# Screening crystals of space group Cm that contain tin for a target Young's modulus

I looked for a Young's modulus of 41.2 GPa, within 6.0 GPa, among 12 crystals of space group Cm that contain tin. Each candidate was calculated in turn, using MACE-MPA-0 in MACE.

The table lists the volume per atom of every candidate. These values come from earlier calculations.

| candidate | volume per atom (Å³) |
|---|---|
| GeSn3Pb4 | 37.4 |
| Si5Ge6Sn | 22.8 |
| Si5Sn2Pb | 26.1 |
| TaSi5SnC5 | 12.7 |
| Si4GeSn2PbO16 | 10.1 |
| Ga3Sn | 22.9 |
| CuSn5O6 | 19.8 |
| GeSnO3 | 14.7 |
| GeSn3C2 | 20.0 |
| GeSn7 | 33.9 |
| GeSnPb3 | 37.0 |
| Si3Ge3SnC | 19.7 |

The choice follows a trend seen for crystals of space group Cm that contain tin: where the volume per atom is larger, the Young's modulus is mostly lower. I started with GeSn3Pb4, which gave 21.3 GPa. That is too low, so I picked a crystal with a smaller volume per atom: GeSn7, at 33.9 Å³. It gave 42.0 GPa. That matches 41.2 GPa within the tolerance. This is the one. It took two runs.